The question was which of 9 point defects in crystals that contain aluminium has a maximum gap near the Fermi level of 0.583 eV, within 0.090 eV. The maximum gap near the Fermi level had to be calculated with r2SCAN+D3(BJ) in the unnamed code for one candidate at a time. The table below lists the distance to the site's neighbours of each candidate, as known from earlier calculations.

\begin{tabular}{lrrr}
\hline
candidate & crystal structure & defect & mean distance to neighbours (Å) \\
\hline
AlGa7Se5S3 & P3m1 & In-doped, cell of 48 atoms & 2.5415 \\
AlP & zinc blende & V-doped, cell of 54 atoms & 2.3767 \\
Al2GaTe3 & C2/m & Si-doped, cell of 36 atoms & 2.5596 \\
Al3Ga5Se8 & P3m1 & 16.7\% Cd & 2.6049 \\
Al4Se3S & P3m1 & Zn-doped, cell of 32 atoms & 2.4564 \\
AlN & wurtzite & Li-doped, cell of 72 atoms & 2.0430 \\
Al2In2Sb3As & Pm & P-doped, cell of 32 atoms & 2.5200 \\
AlGa3O6 & R3 & Hg-doped, cell of 40 atoms & 2.2270 \\
Al3CuP2Se2 & P-4m2 & Sn-doped, cell of 32 atoms & 2.5619 \\
\hline
\end{tabular}

Among point defects in crystals that contain aluminium, a larger distance to the site's neighbours has mostly gone together with a smaller maximum gap near the Fermi level in earlier results, and this guided the search. The search began with Sn-doped Al3CuP2Se2, which gave 0.870 eV. To bring the value down, the next crystal needed a larger distance to the site's neighbours. I took Al3Ga5Se8 with 16.7% Cd, with 2.6049 Å, and the result was 0.564 eV. This result, 0.564 eV for Al3Ga5Se8 with 16.7% Cd, is within the tolerance, so the search ended after two runs.